Which of 10 crystals that contain antimony has an effective electron mass of 0.438 mₑ, within 0.020 mₑ? To answer this, candidates are calculated one after another using mBJ in VASP. The geometries used here are not relaxed with the same method as the properties. They come from an earlier relaxation with PBEsol. The band gap of each candidate is known from earlier calculations and is listed below.

\begin{tabular}{lrr}
\hline
candidate & structure & band gap (eV) \\
\hline
TaSbO5 & Cmcm & 3.5 \\
In4SbAs2P & P-42m & 0.5 \\
Sb3N5 & Cmcm & 1.0 \\
Na3Li3Sb2 & P-6m2 & 1.9 \\
AlGa3In2Sb6 & Cm & 0.6 \\
Al5Sb3As2 & I-4m2 & 1.4 \\
NaSbTeSe & P3m1 & 0.6 \\
In4Sb3P & P-43m & 0.4 \\
Al10Sb3As2P5 & Pm & 1.3 \\
AlSb & zinc blende & 1.8 \\
\hline
\end{tabular}

In earlier work on crystals that contain antimony, those with a larger band gap were mostly found to have a larger effective electron mass. Candidates are picked with this in mind.

The search starts with NaSbTeSe, which gives 0.173 mₑ. Since the result is below the target, Na3Li3Sb2 is chosen next for its larger band gap of 1.9 eV. Its result is 0.436 mₑ. That matches the target of 0.438 mₑ to within tolerance, so this crystal is the one sought, found after two runs.